This entry records the search for a crystal, among 13 crystals of space group Pmma, with a maximum atomic spin moment of 7.00 μB, within 0.20 μB. The maximum atomic spin moment is calculated with PBE+U in VASP 6.6.1, one candidate at a time.

The volume per atom of each candidate is known from earlier calculations and is listed below.

| candidate | volume per atom (Å³) |
|---|---|
| V2AgO4 | 14.4 |
| CsMn2InF10 | 14.6 |
| KScV2F10 | 13.7 |
| RbV3F10 | 13.7 |
| GdIn4Pt | 24.0 |
| KSc2CrF10 | 14.1 |
| KCr2InF10 | 13.7 |
| RbMn2InF10 | 14.2 |
| KV2InF10 | 13.9 |
| Gd2Ga2Ni3 | 18.1 |
| Eu2Ni3Ge2 | 19.4 |
| EuAl4Rh | 19.3 |
| RbCrIn2F10 | 15.0 |

The search is guided by earlier results for crystals of space group Pmma: in these, a larger volume per atom is mostly accompanied by a larger maximum atomic spin moment.

1. The initial calculation, for RbMn2InF10, returns 3.96 μB.
2. Too low. The search turns to EuAl4Rh, whose volume per atom of 19.3 Å³ is larger, and finds 6.71 μB.
3. A straight line through the last two results puts the target at a volume per atom of about 19.8 Å³. Among the remaining candidates, Eu2Ni3Ge2 comes nearest, with 19.4 Å³, and it gives 6.75 μB.
4. This lies below the target. With its larger volume per atom of 24.0 Å³, GdIn4Pt is calculated next and gives 6.96 μB.

This lies within the tolerance around the target of 7.00 μB, so this crystal is the one sought. The search required four runs.